Screening crystals of four elements for a target bulk modulus

The question is which of 12 crystals of four elements reaches a bulk modulus of 169 GPa, within 9 GPa. Candidates are calculated one after another using PET-OMat-S in UPET.

The candidates, with volume per atom as known from earlier calculations:

| candidate | structure | volume per atom (Å³) |
|---|---|---|
| K6InAuS4 | R-3 | 35.071 |
| Mg3HgSe2S2 | Cmm2 | 25.864 |
| Zr3Hf2NbN6 | P3m1 | 11.770 |
| InCuSnBi | P3m1 | 25.966 |
| NbCrAlC | P6_3mc | 13.102 |
| TaNbCrC3 | Imm2 | 10.671 |
| VCoRuSi6 | P3m1 | 14.363 |
| Ca2CrReO6 | Fm-3m | 11.905 |
| ZrHf4TiN6 | C2/m | 11.452 |
| Cs2LuAuI6 | P4/mmm | 46.889 |
| CuAuPt4Sn2 | Amm2 | 16.818 |
| Si5Ge2SnC4 | P3m1 | 14.560 |

Among crystals of four elements, a larger volume per atom has mostly gone with a lower bulk modulus in earlier results, so that guides which candidate to try.

The first candidate is NbCrAlC. Its bulk modulus comes out as 155 GPa. That is below the target, so the next candidate should have a smaller volume per atom: ZrHf4TiN6, whose volume per atom is 11.452 Å³. It gives 247 GPa. Since the value is too high, Ca2CrReO6 is tried next for its larger volume per atom of 11.905 Å³. It gives 172 GPa. The search ends here, with this crystal as the answer.